The task is to find which of 10 crystals of space group C2/m has a mean nearest-neighbour distance of 1.8297 Å, within 0.0300 Å. The mean nearest-neighbour distance is calculated for one candidate at a time with PBEsol in VASP.

The candidates and their known values of the mean atomic mass are listed below.

| candidate | mean atomic mass (u) |
|---|---|
| Na7LiO8 | 18 |
| NaTi2BiO6 | 42 |
| ZrSiGe2O8 | 33 |
| In2Cu | 98 |
| MnCuB8 | 20 |
| ZnGe2O3 | 43 |
| CaP3 | 33 |
| MgCuS2 | 38 |
| Pt3Sn4 | 151 |
| CoRuBi2O6 | 67 |

Previous results for crystals of space group C2/m point to a common tendency, namely that a higher mean atomic mass mostly accompanies a larger mean nearest-neighbour distance. This informs the choice.

Starting with MnCuB8, the result was 1.7678 Å. As the value is too low, the search moved to a higher mean atomic mass, choosing ZrSiGe2O8 (33 u). The calculation gave 1.8492 Å. The result matches the target of 1.8297 Å, so this is the crystal that was looked for. The search took two runs.